# Finding the biaxial strain in the (0001) plane at which Bi2Te3 (R-3m) has a given mean nearest-neighbour distance

Exercise: at which biaxial strain in the (0001) plane does the mean nearest-neighbour distance of Bi2Te3 (R-3m) reach 3.1238 Å, within 0.0010 Å? We answer this with calculations using r2SCAN+rVV10 in VASP 6.6.1. Only the following settings can be computed: -1, 0, +1 and +2 %.

Start with 0 %. The calculation returns 3.1045 Å. We have a value that is too low. It is known that stretching a crystal usually moves its atoms apart. This points to +2 % as the next setting. That run gives 3.1233 Å. At +2 % we get 3.1233 Å. This is close enough to 3.1238 Å. In total we made two runs.